### Finding the strain along [111] under uniaxial stress that gives AlCo4SiO8 (F-43m) a target mean nearest-neighbour distance

Goal of this workflow: a mean nearest-neighbour distance of 1.8046 Å (within 0.0005 Å) for AlCo4SiO8 (F-43m), reached by adjusting the strain along [111] under uniaxial stress. Each run is a PBE calculation in the unnamed plane-wave code. The settings available for a run are -2.4, -1.2, 0, +1.2 and +2.4 %, and nothing in between.

Running at 0 % first, we obtain 1.8108 Å. The current result is too high. It is known that stretching a crystal usually moves its atoms apart, so the search continues with -2.4 %. This gives 1.8043 Å. Since the value is within the tolerance, the workflow stops at this point.